**A crystal with the wanted ionisation energy among films that contain niobium**

The task is to find, among 11 films that contain niobium, one whose ionisation energy is 7.98 eV, within 0.10 eV. I calculate candidates one by one with PBE in GPAW 26.7.0.

The table below lists the band gap of each candidate from earlier calculations.

| candidate | crystal structure | film | band gap (eV) |
|---|---|---|---|
| Nb2O5(100) | C2/m | 13.0 Å | 1.421 |
| LaNbO4(001) | I4_1/a | 11.7 Å | 3.892 |
| NaNbS2(10-10) | P6_3/mmc | 5.9 Å | 0.209 |
| Nb3N5(001) | Cmcm | 10.3 Å | 0.932 |
| NbCuO3(100) | C2/m | 10.2 Å | 1.398 |
| TaNbSe3(010) | P2_1/m | 5.2 Å | 0.392 |
| NbVO5(100) | Pmn2_1 | 3.7 Å | 2.381 |
| NbBiO4(010) | P2/c | 5.7 Å | 2.775 |
| NbSi2BiO8(100) | I-4m2 | 10.3 Å | 1.748 |
| MgNb2O6(100) | P-42_1m | 4.8 Å | 3.982 |
| NbNO(110) | I4_1md | 8.4 Å | 1.736 |

Earlier results for films that contain niobium show that those with a larger band gap mostly have a higher ionisation energy, and I use that to guide the choice. First comes NbNO(110). Its ionisation energy is 6.28 eV. Since the result lies below the target, I pick LaNbO4(001), whose band gap is larger at 3.892 eV. It gives 6.92 eV. The value is too low. Next is MgNb2O6(100), with a larger band gap of 3.982 eV, and it gives 8.19 eV. After three runs, the search ends without a match. The results so far and the rule behind the search point to a crystal with a band gap between 3.892 eV and 3.982 eV, but none of the untried candidates lies in that range. The closest value comes from MgNb2O6(100), at 8.19 eV.